GaTlTeSe (P4mm): finding the pressure that gives the wanted volume per atom

At what pressure does the volume per atom of GaTlTeSe (P4mm) reach 25.0 Å³, within 0.2 Å³? We answer this with PBEsol calculations in GPAW. The calculations can be done at 0, 4, 6 and 8 GPa. No other settings are available.

Our first setting is 4 GPa. It gives 22.6 Å³. The last value was too low. Since pressure lowers the volume per atom, the right move is toward 0 GPa. The result there is 25.1 Å³. The search ends here, after two runs, since this result meets the target within the tolerance.